Finding the strain along [001] under uniaxial stress that gives CdO (rock salt) a target volume per atom

The question is at which strain along [001] under uniaxial stress the volume per atom of CdO (rock salt) reaches 13.110 Å³, within 0.005 Å³. This is answered by calculations with PBEsol in VASP 6.6.1. Apart from 0, +0.75, +1.5 and +2.25 %, no settings are accessible to the runs.

A first calculation was made at 0 %, giving 13.037 Å³. The value so far is too low. Since stretching a crystal usually gives it more volume, the next run uses +0.75 %, which gives 13.069 Å³.

From a straight line through the two most recent results, the target should be met near +1.71 %. The run was made at +1.5 %, the nearest possible setting, giving 13.107 Å³. This falls within the tolerance, so the search is complete after three runs.